### Screening crystals that contain nitrogen for a target effective hole mass

We sought, among 11 crystals that contain nitrogen, a crystal with an effective hole mass of 0.61 mₑ to within 0.05 mₑ. Candidates were calculated one after another with RPBE using VASP. Prior to these calculations, the geometries were relaxed with PBEsol. As a starting point, the table below lists the band gap of each candidate as obtained in earlier calculations.

| candidate | structure | band gap (eV) |
|---|---|---|
| NaTiCuN2 | P-4m2 | 1.2 |
| Ge2SiN4 | P2_1/m | 3.0 |
| CsTiCuN2 | P-4m2 | 0.6 |
| MgSiN2 | Pna2_1 | 4.2 |
| Sc5GaN6 | C2/m | 0.4 |
| YAlN2 | P3m1 | 2.1 |
| YSc2In2N5 | R-3m | 1.4 |
| YSc2Ga2N5 | R-3m | 1.0 |
| Y2ScAlIn4N8 | P3m1 | 1.0 |
| YSc2Al2N5 | R-3m | 0.5 |
| Sc3In2N5 | Immm | 1.1 |

Among crystals that contain nitrogen, a larger band gap has mostly been found together with a larger effective hole mass in earlier results, and the selection of candidates was guided accordingly.

The calculation for YSc2Al2N5, taken first, gives 0.45 mₑ.

Since the result is too low, YSc2Ga2N5, whose band gap is larger at 1.0 eV, was calculated next, giving 0.64 mₑ.

The result lies within the tolerance, and this crystal is therefore the one sought.